**Share of Hf replaced by Zr and the volume per atom of HfSiO4 (P2): locating a target value**

Find the share of Hf replaced by Zr for which the volume per atom of HfSiO4 (P2) equals 16.10 Å³, within 0.02 Å³. The calculations use SevenNet-0 and run in SevenNet 0.13.0. A calculation is possible at 0, 33.3, 66.7 and 100 %, but at no other setting.

The first run is at 100 %. It gives 16.53 Å³.

The first run used a setting at one end of the range, and its value is too high. Only settings on one side remain. The next run uses 66.7 %. It gives 16.47 Å³.

The direction was right. The step was too small. A run at 33.3 % gives 16.29 Å³.

This is closer, but the target is not yet reached. We go further, to 0 %. There we get 16.11 Å³.

That is within the tolerance, and no further run is needed.